Our goal was a volume per atom of 15.50 Å³, within 0.01 Å³, for InN (wurtzite). The question was which strain along [11-20] under uniaxial stress gave this, and we found out by calculation with PET-MAD-S 1.6 in UPET. We could only run calculations at -2.4, -1.6, -0.8 and 0 %, so we limited the search to these settings.

At 0 %, the first calculation gave 15.54 Å³. At this point the value was too high. We knew that stretching a crystal usually gives it more volume, so we chose -1.6 % as the next setting, on the side that this pointed to. It gave 15.45 Å³. A straight line through the last two runs reached the target at about -0.71 %. The nearest setting available was -0.8 %, which gave 15.50 Å³. Since this was close enough to the target of 15.50 Å³, no further runs were needed.